Which isotropic strain gives BN (zinc blende) the shortest interatomic distance we want?

For BN (zinc blende), the aim is a shortest interatomic distance of 1.605 Å, within 0.002 Å. The question is what isotropic strain gets there, and PBEsol calculations in the unnamed plane-wave code answer it. Runs are possible at -3, -2, -1.5, -1, -0.5, 0, +0.5, +1.5, +2.5 and +3 %, and at no other settings.

A first calculation is made at 0 %. It returns 1.561 Å. It is well established that stretching the lattice lengthens the bonds. Given that the current value is too low, +0.5 % is the natural next choice, and it yields 1.569 Å. The last step went the right way but not far enough, so the next run goes further, to +1.5 %. It gives 1.585 Å. Closer, but not close enough. Pushing on to +2.5 % gives 1.600 Å. A linear estimate puts the target at about +2.83 %. With +3 % as the closest available setting, the calculation returns 1.608 Å. Here the search comes up empty. Results for the neighbouring settings +2.5 % and +3 % enclose the target of 1.605 Å, but both miss the tolerance. Closest is +3 %, at 1.608 Å, and a straight line between the two results meets the target near +2.81 %.